At which shear strain between [0001] and [1-100] does Ti (hcp) have a mean nearest-neighbour distance of 2.770 Å, within 0.004 Å? To find out, we run PBEsol calculations in the unnamed code at several settings. Here the available settings are 0, +1.8, +3.6 and +5.4 %, and results exist for no others.

At 0 %, the first run gives a value of 2.841 Å. We started at one end of the available settings, and the value there is too high. Only the settings on the opposite side can help, so the next run uses +3.6 % and yields 2.793 Å. A linear estimate based on the last two runs gives about +5.3 %. The nearest possible setting, +5.4 %, yields 2.769 Å. That is close enough to the target, and the search is complete after three runs.